From 13 crystals that contain aluminium, a crystal with an estimated Vickers hardness of 3.65 GPa, within 0.30 GPa, is to be found. Candidates are calculated singly with MACE-MPA-0+D3(BJ) in MACE.

For each candidate, the bulk modulus from previous calculations is shown in the table below.

| candidate | bulk modulus (GPa) |
|---|---|
| Al4Ga4PN7 (Cm) | 145.45 |
| AlN (zinc blende) | 210.57 |
| Al2GaInP4 (P-4m2) | 90.21 |
| AlSb (zinc blende) | 61.75 |
| AlGa3SbAs3 (R3m) | 66.76 |
| Al3Ga3SbAs5 (Cm) | 74.68 |
| AlGaIn2Sb3As (Pm) | 51.96 |
| Al4Ga2SbAs3P2 (P1) | 83.23 |
| Al2PN (P3m1) | 123.77 |
| Al2GaIn4P7 (R3m) | 81.63 |
| GaAlSb2 (P-4m2) | 58.10 |
| Al4AsN3 (P-43m) | 161.62 |
| Al5InP6 (P31m) | 92.76 |

In choosing among the candidates, use is made of the observation that, for crystals that contain aluminium, a higher bulk modulus mostly goes with a higher estimated Vickers hardness.

The first candidate is Al5InP6, with an estimated Vickers hardness of 6.03 GPa.

This is too high, so a crystal with a lower bulk modulus is taken next: AlGa3SbAs3, with 66.76 GPa. It gives 4.62 GPa.

Since the value is too high, GaAlSb2 is calculated next for its lower bulk modulus of 58.10 GPa. The result is 3.95 GPa.

The crystal sought is thus identified after three runs.